Target: band gap of GaBPN (P-6m2) equal to 0.557 eV (tolerance 0.005 eV). Varied: biaxial strain in the (0001) plane. Method: HSE06@PBE, GPAW 26.7.0. The calculations use structures previously relaxed with PBE+D3(BJ). The permitted settings are -2.4, -1.2, 0, +1.2 and +2.4 %. No other values can be requested.

The first run, at 0 %, gives 0.626 eV. Too high. To find the direction, the next run is made at +1.2 %, giving 0.648 eV. A straight line through the last two runs reaches the target at about -3.8 %. The nearest available setting is -2.4 %, which gives 0.559 eV. This value meets the target within the tolerance, and the search is finished after three runs.

The following table lists every run described above, in order of execution.

```
strain (%)  band gap (eV)
0                   0.626
1.2                 0.648
-2.4                0.559
```